Searching crystals of two elements for a chosen shear modulus

We have 13 crystals of two elements and want one with a shear modulus of 71.33 GPa, within 4.00 GPa. The shear modulus is calculated for one candidate at a time, with PET-OMat-S using UPET.

We begin with what is already known. Earlier calculations provide the volume per atom for every candidate, and these values are collected here.

```
candidate           volume per atom (Å³)
TiCo5 (R32)                        11.39
Ta2Al3 (P4/m)                      16.48
PtRu3 (Cu3Au type)                 14.17
TiPd5 (F-43m)                      16.13
SiGe (P6_3mc)                      21.95
ZnTe (rock salt)                   24.19
Mn2Fe3 (C2/m)                      11.23
Ni4Pd (Immm)                       11.77
Rh3Ge (Cu3Au type)                 14.18
Fe3Ni5 (Amm2)                      10.53
Cr7W (P2/m)                        12.27
CdTe (wurtzite)                    36.37
ThGa (Cmcm)                        25.88
```

The choice is guided by earlier results for crystals of two elements. In these, a larger volume per atom mostly comes with a lower shear modulus. For the first candidate, ZnTe, the shear modulus is 27.15 GPa. That is too low, so the next candidate should have a smaller volume per atom: TiPd5, at 16.13 Å³. It gives 55.23 GPa. A linear estimate from the two most recent results suggests a volume per atom of roughly 11.51 Å³. The closest candidate left is TiCo5, at 11.39 Å³, which yields 71.03 GPa. That is close enough to 71.33 GPa, and the search ends with this crystal.